## Which pressure gives Sb (Pm-3m) the wanted Fermi velocity

Question: at which pressure does the Fermi velocity of Sb (Pm-3m) reach 15.962 ×10⁵ m/s, within 0.010 ×10⁵ m/s? Answered by calculations with RPBE in VASP. Runs can be set up at 0, 0.5, 1 and 1.5 GPa. Intermediate settings are not possible.

First run at 0 GPa: 15.732 ×10⁵ m/s. The starting setting was the end of the available range, and its value was too low. The search can move in one direction only. Next: 1 GPa, giving 15.886 ×10⁵ m/s.

A straight line through the last two runs reaches the target at about 1.49 GPa. Nearest available setting 1.5 GPa: 15.956 ×10⁵ m/s. The target was 15.962 ×10⁵ m/s, and this result is within tolerance. Done.